The question here is the biaxial strain in the (0001) plane at which Zn2TeS (R3m) attains an elastic constant C11 of 91 GPa, within 1 GPa, and it is answered by calculations with PBEsol in Quantum ESPRESSO. Runs could be performed at 0, +0.75, +1.5 and +2.25 % and at no other settings.

The first run, at 0 %, gives 103 GPa. With the first run placed at the extreme end of the range and its result too high, the search could only move in one direction. +1.5 % was therefore tried next, giving 95 GPa. A straight line through the last two runs reaches the target at about +2.25 %. The nearest available setting is +2.25 %, which gives 91 GPa. That result is within the tolerance, and no further runs were needed.

Below, each of the runs described in this section is listed in the order in which it was made.

\begin{tabular}{lr}
\hline
strain (\%) & C11 (GPa) \\
\hline
0 & 103 \\
1.5 & 95 \\
2.25 & 91 \\
\hline
\end{tabular}